Search for the strain along a shortest lattice vector under uniaxial stress at which Mo2SeS3 (single layer) reaches a set minimum direct gap

The question is at which strain along a shortest lattice vector under uniaxial stress the minimum direct gap of Mo2SeS3 (single layer) reaches 1.70 eV, within 0.01 eV. I answer it with SCAN calculations in GPAW. All structures used here had first been relaxed with r2SCAN. My calculations are restricted to the settings -1.5, -0.75, 0, +0.75 and +1.5 %, so I cannot evaluate any value in between.

At +1.5 %, the first calculation yields 1.61 eV. 0 % is my second choice: the first run sat at one end of the available settings and returned a value that was too low, so the remaining options all lie on one side. The run with 0 % gives 1.67 eV. Drawing a straight line through the last two runs puts the target at roughly -0.75 %. I take -0.75 %, the nearest available, and get 1.70 eV. The result lies within the tolerance. I end the search after three runs.